## Zr4HfV2N7 (Cm): setting the density by biaxial strain in the (001) plane

The task: find the biaxial strain in the (001) plane at which the density of Zr4HfV2N7 (Cm) comes to 8.00 g/cm³, within 0.02 g/cm³. The runs use PET-MAD-S 1.6 in UPET 0.3.1. We may pick from -2, -1, 0, +1 and +2 %. No other setting can be run.

At 0 %, the first run gives 7.90 g/cm³.

Our value is too low. Because stretching a crystal usually lowers its density, the search moves toward -2 %. That run gives 8.10 g/cm³.

Draw a straight line through the last two results. It hits the target at about -1.0 %. We run the nearest setting, -1 %, and get 8.00 g/cm³.

This is within the tolerance. The search ends.